Suppose we need the lattice parameter c of Ti3Bi4O12 (C2/m) to be 16.4652 Å, to within 0.0600 Å. At which pressure does that happen? Calculations with PBE in VASP 6.6.1 can tell us. You cannot pick any value you like here. Runs are possible at 0, 4, 8 and 12 GPa, and at no other settings.

Starting at 0 GPa, the result is 16.9902 Å. So far the value is too high. Since pressure usually shortens the lattice parameters, the next setting should lie on the side this points to, so we try 8 GPa. It gives 16.3215 Å. Now the target is bracketed by the runs at 0 GPa and 8 GPa. We choose 4 GPa, which lies in between, and get 16.6060 Å. Here no available setting hits the target. Between 4 GPa and 8 GPa, two neighbours, the results fall on either side of 16.4652 Å, and both miss the tolerance. The nearest result comes from 4 GPa: 16.6060 Å. A straight-line estimate puts the target at about 6.0 GPa.

The table below lists every run described above, in the order in which it was made.

| pressure (GPa) | c (Å) |
|---|---|
| 0 | 16.9902 |
| 8 | 16.3215 |
| 4 | 16.6060 |